The question here is at which share of La replaced by Y the lattice parameter c of La2TaNbO8 (C2) reaches 5.115 Å, within 0.004 Å. I answered it with PBEsol calculations in Quantum ESPRESSO. I should say that runs are possible at 0, 25, 50, 75 and 100 % and at nothing in between.

The first run, at 0 %, gave 5.129 Å. Next comes 50 %, with a result of 5.097 Å. The reason for this choice is that the first run, at an end of the available settings, gave a value that was too high, which leaves only one side open.

A linear estimate from the last two runs gives about 22 %. The next run was therefore at 25 %, the nearest available setting, with a result of 5.116 Å. With 5.116 Å at 25 %, the target is met. In all, this took three runs.